## Which biaxial strain in the (001) plane gives Cu2ZnSnSe4 (I-4) the wanted density

To find the biaxial strain in the (001) plane at which Cu2ZnSnSe4 (I-4) has a density of 5.57 g/cm³ (within 0.01 g/cm³), I ran PET-MAD-S 1.6 calculations in UPET. Calculations can only be done at -2, -1, 0, +1 and +2 %.

A first calculation at 0 % returns 5.61 g/cm³.

So far the value is too high. The next setting follows from the fact that stretching a crystal usually lowers its density, which points to +1 %. Its result is 5.57 g/cm³.

With this result inside the tolerance, the search is complete after two runs.